We search for the number of layers that brings the minimum direct gap of MoSeS (Cm) to 1.40 eV within 0.01 eV, using r2SCAN+rVV10 in the unnamed plane-wave code. Runs are available at 1, 2, 3 and 5 layers and at no other setting.

Our first run uses 2 layers and returns 1.57 eV. The value lies above the target. With only one run, the direction is unclear, so a second run at 5 layers follows and gives 1.41 eV. With this the search reaches 1.40 eV within the tolerance and stops.